Among 9 crystals that contain silicon, which one has an effective hole mass of 0.62 mₑ (within 0.05 mₑ)? We compute candidates singly with RPBE in SIESTA 5.4.2. The calculations start from structures already relaxed with PBE. Earlier calculations give the minimum direct gap of each candidate, as the following table lists.

| candidate | minimum direct gap (eV) |
|---|---|
| LaTaSi2O8 (I-4) | 3.12 |
| Si5SnC6 (P3m1) | 2.47 |
| Si3Ge3N8 (R-3m) | 2.69 |
| ZnSiN2 (P3m1) | 0.70 |
| Si7Ge3 (Cm) | 0.85 |
| Si3N4 (P31c) | 4.72 |
| Si3Ge (Cm) | 0.49 |
| Si7Ge3 (R3m) | 1.14 |
| YTaSi2O8 (I-4) | 3.40 |

Among crystals that contain silicon, a larger minimum direct gap mostly goes with a larger effective hole mass, according to earlier results. This guides our choice of candidates. The first candidate is Si7Ge3 (Cm), and its effective hole mass comes out as 0.18 mₑ. The value lies below the target, so the next candidate has a larger minimum direct gap: Si5SnC6 at 2.47 eV, giving 0.59 mₑ. That matches the target 0.62 mₑ within the tolerance, and the search stops at this crystal after two runs.